We set out to find which biaxial strain in the (0001) plane gives Al3In2P5 (R3m) a band gap of 0.80 eV, within 0.02 eV, by calculating with PBEsol in Quantum ESPRESSO 7.5. The calculations can only be run at a fixed set of settings, however: -2, -1, 0, +1 and +2 %.

At 0 %, the starting point, the result is 1.01 eV.

Too high, then. Since one result says nothing about the direction of change, a further run follows at −2 %, producing 0.81 eV. That is within the tolerance, so the search stops here.